Our candidates are 9 crystals of two elements. The goal is a volume per atom of 15.66 Å³, within 0.40 Å³. Each calculation uses PBE in VASP 6.6.1 and covers one crystal.

For each candidate we already know the mean atomic mass. The table lists it.

```
candidate         mean atomic mass (u)
Al5W3 (P4/mmm)                      86
LiO (P6_3/mmc)                      11
V2O3 (R-3m)                         30
MnGa (P2_13)                        62
In3Ag2 (P-3m1)                     112
MoP (NiAs type)                     63
PdSi (NiAs type)                    67
CoF2 (P4_2/mnm)                     32
SiC7 (P-43m)                        14
```

Earlier results for crystals of two elements link the two properties: a higher mean atomic mass mostly comes with a larger volume per atom. This holds for crystals of two elements, and we use it to guide the choice.

The first candidate is LiO. Its volume per atom comes out as 8.29 Å³. The result is too low. We move to a higher mean atomic mass and take MnGa (62 u). It gives 14.17 Å³. The linear estimate from the last two results is a mean atomic mass of about 75 u. PdSi, at 67 u, is the nearest one left. Its result is 15.89 Å³. It meets the target within the tolerance. We have found our crystal.